Crystal selection by change in volume per atom among lead-doped crystals

Objective: identify which of 10 lead-doped crystals has a change in volume per atom of 2.189 %, within 0.060 %. The change in volume per atom is calculated for one candidate at a time with PET-OMAD-S in UPET. The candidates and their distance to the site's neighbours, as obtained in earlier calculations:

| candidate | crystal structure | defect | mean distance to neighbours (Å) |
|---|---|---|---|
| BiVO4 | I4_1/a | Pb-doped, cell of 24 atoms | 2.4944 |
| Sc3InN4 | R-3m | Pb-doped, cell of 32 atoms | 2.3377 |
| ScInN2 | P4/mmm | Pb-doped, cell of 32 atoms | 2.3717 |
| Ca3Rh4Sn13 | Pm-3n | Pb-doped, cell of 40 atoms | 3.3389 |
| Cd6SnSb | P4/mmm | Pb-doped, cell of 32 atoms | 3.1731 |
| NaLiPt4 | F-43m | Pb-doped, cell of 24 atoms | 3.1456 |
| LaCuSi | P6_3/mmc | Pb-doped, cell of 24 atoms | 2.6549 |
| Sc2AlN3 | Immm | Pb-doped, cell of 30 atoms | 2.2886 |
| AgAu2Sn | P-6m2 | Pb-doped, cell of 32 atoms | 2.9138 |
| La2Al6AgAu | P4mm | Pb-doped, cell of 30 atoms | 2.8294 |

Selection rule, valid for lead-doped crystals: a larger distance to the site's neighbours mostly indicates a smaller change in volume per atom, according to earlier results.

Starting with Pb-doped AgAu2Sn, the calculation yields a change in volume per atom of 0.660 %. Since the value falls short of the target, the search moves to a smaller distance to the site's neighbours. Pb-doped Sc2AlN3, at 2.2886 Å, gives 2.201 %. This is the crystal that was looked for. No further candidates are examined.